**Which of the films that contain lithium has the wanted surface energy**

This section searches 12 films that contain lithium for one with a surface energy of 2.92 J/m². A deviation of 0.10 J/m² is allowed. Each candidate is calculated separately with MACE-MPA-0+D3(BJ) in MACE. Earlier calculations provide the mean nearest-neighbour distance of all candidates. These values are listed below.

```
candidate         crystal structure    film  mean nearest-neighbour distance (Å)
Rb2LiFeF6(11-20)              P-3m1   6.1 Å                                 2.09
Li2NbBiO6(11-20)                R-3  10.4 Å                                 1.97
CaLi4N2(110)               I4_1/amd   5.3 Å                                 1.99
LiInSe2(010)                 Pna2_1   4.3 Å                                 2.51
Li2ZrO3(010)                   C2/c   4.5 Å                                 2.04
LiMgN(001)                     Pnma   7.5 Å                                 2.01
LiBeAs(001)                  P4/nmm  18.2 Å                                 2.41
Ba2LiReO6(110)                Fm-3m  11.4 Å                                 2.08
Li2PdO2(010)                   Immm   5.7 Å                                 1.94
Li2HfO3(010)                   C2/c   4.5 Å                                 2.03
LiNbO3(0001)                    R-3  18.9 Å                                 1.94
LiTaO3(010)                    Cmcm   3.8 Å                                 1.92
```

The choice of candidate follows earlier results. For films that contain lithium, the surface energy mostly falls as the mean nearest-neighbour distance rises.

The search begins with Li2NbBiO6(11-20). Its surface energy is 0.98 J/m². The result falls short of the target. The next crystal needs a smaller mean nearest-neighbour distance. LiTaO3(010) fits this with 1.92 Å. Its result is 2.99 J/m². The search ends with LiTaO3(010). Its value of 2.99 J/m² meets the target.